The aim here is to find the share of Si replaced by Sn that gives SiC (zinc blende) a Poisson's ratio of 0.21 within 0.01. All calculations were done with MACE-MPA-0 in MACE. Only 0, 25, 50, 75 and 100 % can be used as settings.

The first run, at 25 %, gives 0.23. Because the result is too high and a single point gives no direction, the next run was at 75 %. It yields 0.32. The last step went in the wrong direction, so I moved to the other side, to 0 %. It gives 0.21. This run, at 0 % with 0.21, satisfies the target, and I stopped the search after three runs.

All runs discussed above are listed in the table that follows, from first to last.

| share replaced (%) | Poisson's ratio |
|---|---|
| 25 | 0.23 |
| 75 | 0.32 |
| 0 | 0.21 |